# Which pressure gives CS2 (Pbcn) the band gap I want

To find the pressure at which the band gap of CS2 (Pbcn) comes to 3.458 eV, give or take 0.040 eV, I did a series of HSE06+D3 runs in VASP. I have 0, 0.5, 1, 1.5 and 2 GPa to choose from when setting up runs, and nothing in between.

I began with 0 GPa and got 4.074 eV. Since the starting setting was already an extreme one and the result was too high, I could only move in one direction. The next run, with 1 GPa, gives 3.614 eV. Drawing a straight line through the last two results puts the target near 1.34 GPa. So next is 1.5 GPa, giving 3.467 eV. That is within the tolerance, so the search ends here.